### Screening of crystals of space group C2/m for a target value of maximum zone-centre phonon frequency without LO shift

This search concerns 9 crystals of space group C2/m, of which one with a maximum zone-centre phonon frequency without LO shift within 20 cm⁻¹ of 310 cm⁻¹ is to be found. Each candidate is evaluated separately in UPET 0.3.1 with PET-OMat-S.

The volume per atom of each candidate is known from earlier calculations and is listed below.

```
candidate,volume per atom (Å³)
Pt2WSnS8,22.2
Hf4CN3,11.9
MnCoPd2,14.1
YSc2Al3N6,11.0
TaNbV2C4,10.2
Zr3CN2,12.4
HfNbAl6,16.6
TiNbMo2,16.5
LiTl2Bi3Se6,28.9
```

The choice of candidates is guided by earlier results for crystals of space group C2/m, in which a larger volume per atom mostly goes with a lower maximum zone-centre phonon frequency without LO shift.

HfNbAl6 was calculated first and yielded 341 cm⁻¹. As the last result is too high, Pt2WSnS8, with a larger volume per atom (22.2 Å³), was calculated next and gave 332 cm⁻¹. Since the value was above the target, LiTl2Bi3Se6 was tried next, with a larger volume per atom of 28.9 Å³. The result was 163 cm⁻¹. After three runs, the search was concluded. According to the guiding rule and the values computed so far, a suitable crystal would be expected to have a volume per atom in the range from 22.2 Å³ to 28.9 Å³. None of the remaining candidates lies in this range. Of the crystals examined, Pt2WSnS8 came closest, with 332 cm⁻¹.